To establish the strain along [010] under uniaxial stress at which the uniaxial stress of ReW3 (Immm) equaled −6.296 GPa to within 0.600 GPa, a series of PET-OMat-S calculations was run in UPET. Only the settings -1.6, -0.8, +0.8 and +1.6 % were available for the calculations.

The first run, at −0.8 %, gave −2.968 GPa. Because more stretching needs more tensile stress and the last result was too high, the search proceeded to −1.6 %. This run gave −6.036 GPa. This value fell within the tolerance, so the search was concluded after two runs.